## A search of crystals of two elements for a prescribed Debye temperature

One of 11 crystals of two elements is to be identified whose Debye temperature comes to 157.51 K, within 20.00 K. The candidates are calculated in turn with PBEsol in Quantum ESPRESSO 7.5.

For each candidate, the table below gives the mean nearest-neighbour distance obtained in previous calculations.

| candidate | structure | mean nearest-neighbour distance (Å) |
|---|---|---|
| AlB2 | P6/mmm | 1.948 |
| Al3Pt5 | Cmmm | 2.597 |
| MnF2 | rutile | 2.080 |
| Si3Ge | Fmm2 | 2.360 |
| AgBr | rock salt | 2.837 |
| BaPd5 | P6/mmm | 2.765 |
| Ca2Si | antifluorite | 3.070 |
| GeC | R-3m | 1.778 |
| ZrN | NiAs type | 2.311 |
| TaFe3 | Cu3Au type | 2.565 |
| BaLi | CsCl type | 3.751 |

Earlier results for crystals of two elements show that those with a larger mean nearest-neighbour distance mostly have a lower Debye temperature. This guides the choice of the next candidate.

The first calculation, for GeC, yields a Debye temperature of 685.43 K. Being above the target, the result points to a crystal with a larger mean nearest-neighbour distance. For AgBr, with 2.837 Å, the calculation gives 148.27 K. The crystal thus meets the target of 157.51 K, and no further candidate is examined.